For RbCl (rock salt), which share of Rb replaced by Ag brings the volume per atom to 35.387 Å³, within 0.800 Å³? Each trial is a PBEsol calculation in CP2K. The available settings are 0, 25, 50, 75 and 100 %. There are no runs at any other setting.

At 75 %, the result is 23.920 Å³. 25 % next, since the result is too low and a single run shows no direction. It gives 31.550 Å³. The last step helped but fell short, so 0 % next. It gives 35.616 Å³. That is close enough to 35.387 Å³, within the tolerance, so the search ends after three runs. Exactly 35.387 Å³ lies at about 1.4 %, interpolated between runs.